To find the pressure at which CoSn (P6/mmm) attains a mean nearest-neighbour distance of 2.553 Å, within 0.005 Å, we performed a series of optB88-vdW calculations with VASP. Since runs are possible only at 0, 5, 10 and 20 GPa, the answer is restricted to these values.

An initial calculation at 0 GPa yields 2.609 Å.

It is known that pressure usually brings the atoms closer together. As the current result was too high, this pointed to 5 GPa as the next setting, and the run there gave 2.578 Å.

Drawing a straight line through the last two points suggests that the target is reached at roughly 9.0 GPa. At the nearest available setting, 10 GPa, the calculation yields 2.552 Å.

The result is thus within the tolerance, and the search concluded after three runs in total.